Target volume per atom across crystals of space group P4/mmm that contain oxygen

Among 14 crystals of space group P4/mmm that contain oxygen, one with a volume per atom of 12.943 Å³, within 0.300 Å³, is sought. Each candidate gets a separate LDA calculation in SIESTA.

Each candidate's mean atomic mass is known in advance and listed below.

<table>
<tr><th>candidate</th><th>mean atomic mass (u)</th></tr>
<tr><td>BaSrHf2O6</td><td>67.79</td></tr>
<tr><td>ZrNbPb2O6</td><td>69.45</td></tr>
<tr><td>SrHfAl2O6</td><td>41.61</td></tr>
<tr><td>BaSrO2</td><td>64.24</td></tr>
<tr><td>SrCaSn2O6</td><td>46.11</td></tr>
<tr><td>Ca2NbFeO6</td><td>32.49</td></tr>
<tr><td>Sr2HfTiO6</td><td>49.76</td></tr>
<tr><td>Mg2ZnCdO4</td><td>36.30</td></tr>
<tr><td>Sr2CdPdO4</td><td>57.26</td></tr>
<tr><td>BaMgO2</td><td>48.41</td></tr>
<tr><td>Ti2AlCuO6</td><td>28.23</td></tr>
<tr><td>Ca2ZrPbO6</td><td>47.46</td></tr>
<tr><td>Sr2HfSnO6</td><td>56.84</td></tr>
<tr><td>Ba2TiSnO6</td><td>53.72</td></tr>
</table>

Among crystals of space group P4/mmm that contain oxygen, earlier results link a higher mean atomic mass to a larger volume per atom in most cases. The search uses this.

1. For Ti2AlCuO6, the first candidate, the volume per atom comes out as 10.505 Å³.
2. Since the result lies below the target, Mg2ZnCdO4 comes next, with a higher mean atomic mass of 36.30 u. Its value is 10.291 Å³.
3. The result for Mg2ZnCdO4 moved away from the target, against the rule of thumb, so the mean atomic mass is not all that counts. The search goes on. Since the result lies below the target, Sr2HfTiO6 comes next, with a higher mean atomic mass of 49.76 u. Its value is 12.538 Å³.
4. Drawing a straight line through the two latest points gives a mean atomic mass near 52.19 u, so Ba2TiSnO6 (53.72 u) is next. It gives 13.037 Å³.

This crystal fits the target, and no further candidates are needed.